## Selecting from crystals of three elements for a required shear modulus

Among 11 crystals of three elements, we search for one whose shear modulus is 68.53 GPa within 2.00 GPa. The candidates are calculated one by one with SevenNet-0, using SevenNet 0.13.0. For each candidate, the volume per atom from earlier calculations is listed here.

```
candidate          volume per atom (Å³)
Fe2Co3Pt3 (P-4m2)                 13.09
Hg3Se2S (I-4m2)                   29.55
In2Ni3Pd (I4mm)                   15.70
Lu3InS4 (Pm-3m)                   20.47
Au5PdSn6 (P-3m1)                  23.38
PtRhO4 (Cmmm)                     11.13
Hf2SN2 (P-3m1)                    14.34
Al4Ni3Ru (P4/mmm)                 12.46
Hf2N2O (I4/mmm)                   17.42
Zr2SiN4 (Cc)                      12.29
TiTaC2 (P4/mmm)                   10.76
```

In crystals of three elements, as earlier results show, the shear modulus mostly decreases as the volume per atom becomes larger. This served as our guide in the search.

1. Our first candidate, Fe2Co3Pt3, gives a shear modulus of 43.18 GPa.
2. To bring the value up, we take TiTaC2, which has a smaller volume per atom (10.76 Å³). This gives 132.96 GPa.
3. A straight-line estimate through the latest two results gives a volume per atom of about 12.43 Å³. Of the candidates not yet calculated, Al4Ni3Ru lies nearest, at 12.46 Å³, and yields 41.06 GPa.
4. A linear estimate from the last two results gives a volume per atom of about 11.95 Å³. The closest remaining candidate is Zr2SiN4, at 12.29 Å³. It gives 68.57 GPa.

This is the crystal we were looking for, so the search ends here.